The aim is to find the pressure that brings the lattice parameter a of Ta5NbC6 (P-6) to 5.25 Å, within 0.01 Å. We answer this with PBE in Quantum ESPRESSO 7.5. The available settings are limited to 0, 1.5, 3 and 6 GPa.

The search begins at 0 GPa, which gives 5.30 Å.

We know that pressure usually shortens the lattice parameters. As the present value is too high, the search continues with 1.5 GPa and obtains 5.29 Å.

The last two runs define a straight line that meets the target at about 7.5 GPa. We therefore calculate at 6 GPa, the nearest option, which gives 5.25 Å.

This satisfies the tolerance, and the search concludes.